**Selecting crystals that contain nitrogen by their minimum direct gap: a worked example**

This search goes through 13 crystals that contain nitrogen to find one with a minimum direct gap of 0.83 eV, within 0.20 eV. Candidates are calculated one by one with PBE, using VASP.

Each candidate's mean nearest-neighbour distance is known from earlier calculations. The values are:

| candidate | structure | mean nearest-neighbour distance (Å) |
|---|---|---|
| AlIn3N4 | C2/m | 2.2044 |
| Na3WN3 | Cc | 2.1084 |
| Sc6AlN7 | C2/m | 2.1935 |
| Sr2HN | R-3m | 2.6622 |
| Si2N2O | Imm2 | 1.6771 |
| SiGe4SnN8 | C2/m | 1.9446 |
| Ga2In3N5 | R-3m | 2.2565 |
| ZrSi2Ge3N8 | Pm | 1.8054 |
| Sc4AlGa3N8 | P-4 | 2.0019 |
| LiPN2 | I-42d | 1.7619 |
| HfAlCN | P3m1 | 2.1504 |
| Y3AlIn2N6 | P4mm | 2.2294 |
| YGaN2 | P-4m2 | 2.0910 |

The choice is guided by earlier results for crystals that contain nitrogen. In these, the crystals with a larger mean nearest-neighbour distance mostly have a smaller minimum direct gap.

Candidate 1 is Na3WN3, with a calculated minimum direct gap of 1.78 eV. To lower the result, we choose a larger mean nearest-neighbour distance. The candidate Ga2In3N5 (2.2565 Å) gives 0.33 eV. From the last two results, a straight line points to a mean nearest-neighbour distance near 2.2054 Å. AlIn3N4 is nearest among those left, with 2.2044 Å, and gives 0.71 eV. No further crystals need to be checked, because this result is within the tolerance. This crystal is the one that was looked for.